The density of states near the Fermi level was to come to 0.357 states/eV per atom, within 0.080 states/eV per atom, for one of 9 films that contain lutetium. The candidates were calculated singly with PBE in VASP. Each candidate's mean nearest-neighbour distance, known from previous calculations, is shown in the table below.

| candidate | crystal structure | film | mean nearest-neighbour distance (Å) |
|---|---|---|---|
| Lu2Ga3Tl3(111) | – | 10 Å, Tl at the surface | 2.949 |
| LuTiN2(001) | – | 10 Å, Ti at the surface | 2.088 |
| LuSc(0001) | – | 11 Å, Sc at the surface | 3.238 |
| LuAu(110) | CsCl type | 20.0 Å | 3.020 |
| LuHf(0001) | – | 11 Å, Hf at the surface | 3.134 |
| LuScSb2(001) | – | 12 Å, Lu at the surface | 2.951 |
| Li2LuMg(110) | Heusler | 12.5 Å | 2.978 |
| LuNi2B2C(100) | I4/mmm | 7.0 Å | 1.826 |
| LuY(0001) | – | 11 Å, Y at the surface | 3.428 |

Earlier results for films that contain lutetium showed that those with a larger mean nearest-neighbour distance mostly had a higher density of states near the Fermi level. This guided the choice of candidates.

The calculation for Li2LuMg(110), taken first, gave 1.046 states/eV per atom. This was too high, so a crystal with a smaller mean nearest-neighbour distance came next: Lu2Ga3Tl3(111), whose mean nearest-neighbour distance was 2.949 Å. It gave 0.465 states/eV per atom. The value was above the target. A smaller mean nearest-neighbour distance was needed, and LuTiN2(001), at 2.088 Å, gave 0.326 states/eV per atom. That result was within the tolerance, and the search among the crystals ended with this one.